### Using the biaxial strain in the (001) plane to reach a target mean nearest-neighbour distance for Gd2O3 (C2/m)

Here we want to know what biaxial strain in the (001) plane brings the mean nearest-neighbour distance of Gd2O3 (C2/m) to 2.2667 Å, within a tolerance of 0.0010 Å. Each step is a calculation with CHGNet 0.3.0 using the chgnet package. You cannot pick any value you like here. Runs are possible at -3.6, -2.4, -1.2 and 0 %, and at no other settings.

Starting at 0 %, the result is 2.2851 Å. So far the value is too high. Since stretching a crystal usually moves its atoms apart, the next setting should lie on the side this points to, so we try -1.2 %. It gives 2.2773 Å. Next, we draw a straight line through the last two points. It meets the target near -2.8 %, so we run at -2.4 %, the closest setting, and get 2.2698 Å. That moved toward the target but fell short. The next run is at -3.6 %, further along, and gives 2.2632 Å. No setting gives a result within the tolerance. The two neighbours -3.6 % and -2.4 % have results on either side of the target of 2.2667 Å, and -2.4 % is the closer of them with 2.2698 Å. A straight line between the two results would meet the target at about -3.0 %.